From 14 crystals of space group R-3c, a crystal with a band gap of 4.42 eV, within 0.20 eV, was sought. Each candidate was calculated individually with PBE in GPAW. For each candidate, the formation energy was already available from earlier calculations and is listed here.

```
candidate  formation energy (eV/atom)
KLiBr3                        -1.2702
BaMgC2O6                      -2.1728
Rb4PbCl6                      -1.7943
Cs6Br4O                       -1.6525
ZrHgS3                        -0.8971
ZnWO3                         -1.4821
Cs6Cl4O                       -1.7380
ZrCdS3                        -1.0703
ScF3                          -3.9707
CuBiO3                        -0.6998
Cs6I4O                        -1.5096
Sc2Se3                        -1.6724
AlInO3                        -2.1547
NbCuO3                        -1.8894
```

Earlier results for crystals of space group R-3c had shown a tendency for those with a higher formation energy to have a smaller band gap, and the search made use of this.

The search began with ZrHgS3, which gave 0.75 eV.

The next candidate, AlInO3, was chosen for its lower formation energy of -2.1547 eV/atom, because the previous value was too low. It gave 2.03 eV.

The value was below the target. A crystal with a lower formation energy, ScF3 at -3.9707 eV/atom, was calculated next and yielded 5.90 eV.

As the last result was too high, the search moved to a higher formation energy and took BaMgC2O6 (-2.1728 eV/atom), giving 4.53 eV.

This crystal was therefore the one sought, and the search ended.